# Finding the biaxial strain in the (0001) plane at which RbAu3Se2 (P-3m1) reaches a target mean nearest-neighbour distance

At what biaxial strain in the (0001) plane does RbAu3Se2 (P-3m1) reach a mean nearest-neighbour distance of 2.657 Å, within 0.001 Å? Calculations with PBEsol in VASP 6.6.1 can answer that, as follows. Of all the settings one might want, only 0, +1.2, +2.4 and +3.6 % can actually be computed.

The first run, at 0 %, gives 2.648 Å. The value so far is too low. Since stretching a crystal usually moves its atoms apart, the next setting to try is +2.4 %, which gives 2.653 Å. Drawing a straight line through the last two points puts the target near +4.3 %. I used +3.6 %, the closest available setting, and got 2.657 Å. That falls within the tolerance around the target, which ends the search.